Target: density of Cs2CdFeC6N6 (Fm-3m) equal to 3.142 g/cm³ ± 0.006 g/cm³, varying the biaxial strain in the (001) plane. Method: SevenNet-0, run in SevenNet 0.13.0. Only the settings -2.4, -1.2, 0, +1.2 and +2.4 % can be computed.

The first run, at +1.2 %, gives 3.087 g/cm³. The setting 0 % is chosen next, since the value so far is too low and stretching a crystal usually lowers its density. The calculation at 0 % gives 3.122 g/cm³. A straight line through the two most recent runs puts the target at roughly -0.7 %. The next run uses -1.2 %, the closest possible setting, and yields 3.154 g/cm³. Settings -1.2 % and 0 % are adjacent, and the target 3.142 g/cm³ falls between their results. Neither lies within the tolerance. Closest setting: -1.2 %, with 3.154 g/cm³. Estimated setting for the target, by linear interpolation: about -0.8 %.